Search among crystals that contain nitrogen for a given elastic constant C11

This search looks for an elastic constant C11 of 317 GPa, within 20 GPa, among 14 crystals that contain nitrogen. Each candidate is calculated in turn, using PET-OMat-S in UPET 0.3.1.

Earlier calculations provide the formation energy for all candidates, as listed here.

```
candidate,structure,formation energy (eV/atom)
InSbAsN,P3m1,0.352
ZrHfN2,I4_1/amd,-1.815
YN,rock salt,-1.789
YSc2Ga2N5,R3m,-1.089
MoN,P6_3/mmc,-0.483
VFe2N3,P-3m1,-0.207
GaIn5N6,P-6m2,0.127
ScAl2GaN4,P4/mmm,-1.035
Zr2TaN3,P-3m1,-1.531
LaInN2,P4/mmm,-0.447
Al2GaB2N5,R3m,-0.836
Ga2InSbN2,I-4m2,0.089
HfTi3CrN5,I4mm,-1.508
Ti3Si3N8,P-6,-1.169
```

Earlier results for crystals that contain nitrogen show that those with a higher formation energy mostly have a lower elastic constant C11. This guides the choice.

First we calculate YSc2Ga2N5. The elastic constant C11 is 338 GPa. The result is above the target. Next is ScAl2GaN4, whose formation energy is higher, at -1.035 eV/atom. It gives 437 GPa. Against the rule of thumb, ScAl2GaN4 moved away from the target. Other factors than formation energy matter too. We go on. The next candidate is LaInN2, selected for its higher formation energy of -0.447 eV/atom, since the previous value was too high. Its result is 194 GPa. A linear estimate from the last two results gives a formation energy of about -0.745 eV/atom. The closest remaining candidate is Al2GaB2N5, at -0.836 eV/atom. The result is 336 GPa. The search is complete. This is the crystal it was looking for.